Question: at which thickness of a film with (11-20) faces does the ionisation energy of Ga2AsP (R3m) reach 5.076 eV, within 0.007 eV? We answer this with PBEsol+D3(BJ) calculations in GPAW. Structure relaxation was done separately, with r2SCAN. Runs can be done at 5.9, 7.8, 9.8 and 11.8 Å and nowhere else. Any answer has to come from one of these settings.

The search begins at 7.8 Å, with a result of 5.146 eV. The value is above the target. To find the direction, a second run is made at 9.8 Å. The result is 5.093 eV.

The direction was right, but the step was too small. The next run is at 11.8 Å, and it gives 5.074 eV. The result falls within the tolerance. The search is done, with three runs in total.